### Tuning the volume per atom of TiMoN2 (P-6m2) by biaxial strain in the (0001) plane

I ask at which biaxial strain in the (0001) plane the volume per atom of TiMoN2 (P-6m2) reaches 9.910 Å³, within 0.020 Å³, and answer it with PBEsol calculations in VASP 6.6.1. Only the settings -0.8, 0, +0.8 and +1.6 % are open to calculation.

The first run, at 0 %, gives 9.659 Å³. So far the result is too low. It is known that stretching a crystal usually gives it more volume. This points me to +0.8 %, and that run gives 9.787 Å³.

From the last two runs, a straight line points to about +1.57 %. At +1.6 %, the nearest available setting, the result is 9.914 Å³. This result lies close enough to 9.910 Å³, and the search ends after three runs.